Biaxial strain in the (11-20) plane needed for a target density in NaO (P-62m)

Goal: find the biaxial strain in the (11-20) plane at which NaO (P-62m) has a density of 2.55 g/cm³, within 0.01 g/cm³. We use PBE calculations in VASP. Values are available at -2.4, -1.6, -0.8 and 0 %. Other settings have no entries.

At -1.6 %, the first run gives 2.58 g/cm³.

Because stretching a crystal usually lowers its density, a value that is too high calls for a move to -0.8 %. The run with -0.8 % gives 2.55 g/cm³.

This is close enough to 2.55 g/cm³. The search is complete.